The question for MoSe2 (P6_3/mmc) is which biaxial strain in the (0001) plane gives a band gap of 0.817 eV within 0.004 eV. Runs with PW91 in FLEUR settle it. All crystals entered the calculations in structures previously relaxed with PBE+D3(BJ). We can run the calculation at -3, -2, -1 and 0 %, but not at any other setting.

We start at 0 % and obtain 0.731 eV.

Run one was made at the edge of the available settings. Its value was too low, which leaves settings on one side only. Setting -2 % comes next and gives 0.790 eV.

A straight line through the last two runs reaches the target at about -2.9 %. The nearest available setting is -3 %, which gives 0.819 eV.

With this, the target is met and the search is complete.